# Setting the in-plane stress of YSe (rock salt) through the biaxial strain in the (001) plane

Using r2SCAN in the unnamed code, I looked for the biaxial strain in the (001) plane that brings the in-plane stress of YSe (rock salt) to 3.917 GPa, to within 0.500 GPa. Keep in mind that we can run it at -2, -1, +1 and +2 %, and at no other setting.

The first run was at +1 %, with a result of 2.131 GPa.

Up to now the value is too low. It is known that more stretching needs more tensile stress. Following that, the search moves on to +2 %, where the result is 3.974 GPa.

This result is close enough to 3.917 GPa, so no further runs are needed. The search took two runs in total.

An interpolation between the runs suggests that exactly 3.917 GPa would be reached near +1.97 %.